Search over thickness of a film with (11-20) faces for the target surface energy of ScAlN2 (P3m1)

The task is to determine the thickness of a film with (11-20) faces that brings the surface energy of ScAlN2 (P3m1) to 1.72 J/m² within 0.01 J/m². All runs use PBEsol in Quantum ESPRESSO. Only the settings 5, 6.7, 8.3 and 10 Å can be run.

The search starts at 8.3 Å, which gives 1.57 J/m².
Too low. To establish the direction, the next run is at 5 Å, which gives 1.72 J/m².
The result meets the target of 1.72 J/m² within tolerance. The search ends after two runs.